Question: at what biaxial strain in the (0001) plane is the strain normal to the plane of Na2LiF3 (P-3m1) equal to 0.62 %, within 0.10 %? Method: PBE calculations with VASP. Keep in mind that runs can be done at -2, -1, +1 and +2 % and nowhere in between.

The first run, at +2 %, gives −1.18 %. Because a crystal that is stretched in a plane usually gets thinner across it, a value that is too low points to −1 %. That run gives 0.58 %. The result is within the tolerance, so no more runs are needed. The search took two runs.